Which biaxial strain in the (11-20) plane gives GaIn5N6 (P3m1) the density we want?

Using PBE in VASP, I look for the biaxial strain in the (11-20) plane at which the density of GaIn5N6 (P3m1) equals 6.42 g/cm³, within 0.02 g/cm³. For this exercise, runs are possible at -1.5, 0, +1.5 and +3 % only.

I start at +3 % and get 6.31 g/cm³. The current result is too low. I use the fact that stretching a crystal usually lowers its density to choose the side, and run 0 %. The result is 6.55 g/cm³. Drawing a straight line through the last two results, I expect the target near +1.6 %. I run the closest available setting, +1.5 %, and get 6.43 g/cm³. That is within the tolerance, which ends the search.